**Finding the biaxial strain in the (001) plane that gives C (diamond) a chosen volume per atom**

The question here is at which biaxial strain in the (001) plane the volume per atom of C (diamond) reaches 5.662 Å³, within 0.020 Å³. I answered it with r2SCAN+D3(BJ) calculations in VASP. The set of possible settings is -2.4, -1.2, 0, +1.2 and +2.4 %, and no others can be run.

The search begins at +1.2 %. Here the result is 5.737 Å³. So far the result is too high. Since stretching a crystal usually gives it more volume, the next setting should be 0 %. The run with 0 % gives 5.617 Å³. Between 0 % and +1.2 % there is no further setting. The target of 5.662 Å³ lies between their two results. Still, both are outside the tolerance. Of the two, 0 % comes closest with 5.617 Å³. A linear estimate gives about +0.4 % for the target.